**Finding the right formation energy among crystals of four elements**

Goal: find which of 14 crystals of four elements has a formation energy of -1.730 eV/atom, within 0.100 eV/atom. We calculate the formation energy one candidate at a time with LDA in VASP 6.6.1.

The table below gives the mean nearest-neighbour distance of each candidate, taken from earlier calculations.

| candidate | mean nearest-neighbour distance (Å) |
|---|---|
| AlInSbP (Pm) | 2.502 |
| LiCdAu2Rh4 (Pmmm) | 2.655 |
| Ba2BiSbS6 (Fm-3m) | 2.708 |
| MgZnGe2O6 (R3) | 1.887 |
| LiTa2AgO6 (R3) | 1.984 |
| BaSrHf2O6 (Amm2) | 2.205 |
| Sn4Te2SeS (C2/m) | 2.949 |
| Ba2TiVS6 (P-3m1) | 2.540 |
| Y6ScGaN8 (C2/m) | 2.320 |
| Hf2TiTaO8 (Pmmm) | 2.004 |
| VCd2AsO7 (C2/m) | 1.789 |
| CdCuPF (P-6m2) | 2.237 |
| Si4GeCN8 (R3m) | 1.678 |
| AlCoNiAs (Pmc2_1) | 2.305 |

The choice is guided by earlier results for crystals of four elements, where a larger mean nearest-neighbour distance mostly came with a higher formation energy.

Run 1 is BaSrHf2O6, and the formation energy comes out as -3.802 eV/atom. Too low, so we chose Ba2BiSbS6, with a larger mean nearest-neighbour distance of 2.708 Å. It gives -0.976 eV/atom. A straight line through the last two results puts the target at a mean nearest-neighbour distance of about 2.574 Å. Of those left, Ba2TiVS6 (2.540 Å) is closest, and it gives -1.695 eV/atom. This one fits -1.730 eV/atom within the tolerance, so the search ends here after three runs.